This section searches 11 crystals that contain titanium for a maximum zone-centre phonon frequency without LO shift of 604.7 cm⁻¹, with a tolerance of 10.0 cm⁻¹. We compute the maximum zone-centre phonon frequency without LO shift of one candidate after another with PET-MAD-S 1.6 in UPET 0.3.1.

The following table gives, for every candidate, the bulk modulus known from earlier calculations.

\begin{tabular}{lr}
\hline
candidate & bulk modulus (GPa) \\
\hline
Ti3NbAl2N2 (P3m1) & 148 \\
TiGa6W (C2/m) & 122 \\
Ti2Al3C4 (P6\_3/mmc) & 174 \\
Ti6AuIr (Pm-3) & 136 \\
TiVC2 (P4/mmm) & 222 \\
TiNbB (P3m1) & 142 \\
TiVCN (P4/mmm) & 248 \\
TiTa2CN2 (P-6m2) & 254 \\
Ti3Nb2Al3 (P6\_3/mcm) & 116 \\
Zr2HfTi2N5 (I4/mmm) & 225 \\
ZrHf2Ti2N5 (R3m) & 233 \\
\hline
\end{tabular}

Within crystals that contain titanium, a crystal with a higher bulk modulus mostly also has a higher maximum zone-centre phonon frequency without LO shift, according to earlier results. The choice of the next candidate rests on this.

1. We begin with Zr2HfTi2N5, which gives 591.7 cm⁻¹.
2. This result is too low, so we turn to a crystal with a higher bulk modulus: ZrHf2Ti2N5, whose bulk modulus is 233 GPa. It gives 557.0 cm⁻¹.
3. The rule of thumb fails for ZrHf2Ti2N5, whose result lies further from the target. The bulk modulus therefore does not determine everything, and we carry on. We are below the target and move to TiVCN, whose bulk modulus of 248 GPa is higher. This gives 611.3 cm⁻¹.

This crystal matches the target 604.7 cm⁻¹ and ends the search after three runs.